### Candidates among crystals of space group I4/mmm that contain nitrogen for a set density

PBE calculations in the unnamed plane-wave code are run on 13 crystals of space group I4/mmm that contain nitrogen, one at a time, until one shows a density of 8.5 g/cm³ within 0.3 g/cm³.

The mean atomic mass of each candidate is known in advance and given below.

<table>
<tr><th>candidate</th><th>mean atomic mass (u)</th></tr>
<tr><td>ZrNb2N3</td><td>53.2</td></tr>
<tr><td>Sc3In2N5</td><td>43.5</td></tr>
<tr><td>YIn2BN4</td><td>48.2</td></tr>
<tr><td>Y2Sc3N5</td><td>38.3</td></tr>
<tr><td>YSc4N5</td><td>33.9</td></tr>
<tr><td>ZrW2N3</td><td>83.5</td></tr>
<tr><td>ZrV2N3</td><td>39.2</td></tr>
<tr><td>Hf2TiCN2</td><td>74.1</td></tr>
<tr><td>Sc4GaN5</td><td>32.0</td></tr>
<tr><td>ZrRu2N3</td><td>55.9</td></tr>
<tr><td>ZrTa2N3</td><td>82.5</td></tr>
<tr><td>Sc2InN3</td><td>41.1</td></tr>
<tr><td>Y2ScBN4</td><td>36.2</td></tr>
</table>

Earlier calculations on crystals of space group I4/mmm that contain nitrogen show mean atomic masses and densities rising mostly together: a higher mean atomic mass tends to come with a higher density. The search relies on this.

The search starts with ZrTa2N3, which yields 12.3 g/cm³. The last result is above the target, so ZrRu2N3 follows, whose mean atomic mass of 55.9 u is lower. It yields 8.7 g/cm³. This crystal is the one that was looked for, so the search ends after two runs.